Search among crystals that contain cadmium for a given effective electron mass

One candidate at a time, vdW-DF-C09 calculations in SIESTA are used to find which of 8 crystals that contain cadmium reaches an effective electron mass of 0.554 mₑ, to within 0.020 mₑ. The crystal structures had been relaxed beforehand with PBEsol.

The table below lists the band gap for each candidate, as obtained in earlier calculations.

```json
[
  {"candidate": "Cd6TeSe3S2", "structure": "Cm", "band gap (eV)": 0.704},
  {"candidate": "Ta2ZnCd3N6", "structure": "C2/m", "band gap (eV)": 0.942},
  {"candidate": "CdPbSb4O12", "structure": "P-31m", "band gap (eV)": 1.764},
  {"candidate": "Zn2CdHgTe4", "structure": "R3m", "band gap (eV)": 0.388},
  {"candidate": "ZnCdSe2", "structure": "P6_3mc", "band gap (eV)": 0.806},
  {"candidate": "TaZnCdN3", "structure": "C2/m", "band gap (eV)": 1.147},
  {"candidate": "Cd6Te2Se3S", "structure": "Cm", "band gap (eV)": 0.571},
  {"candidate": "MgCdGe2O4", "structure": "R3m", "band gap (eV)": 0.384}
]
```

In earlier results for crystals that contain cadmium, the effective electron mass is mostly larger where the band gap is larger. This was taken as a guide for the search among crystals that contain cadmium. For Zn2CdHgTe4, taken first, the effective electron mass is found to be 0.041 mₑ. To raise the value, Ta2ZnCd3N6 is calculated (band gap 0.942 eV, larger): 0.558 mₑ. This result meets the target of 0.554 mₑ, so the crystal sought has been found, after two runs.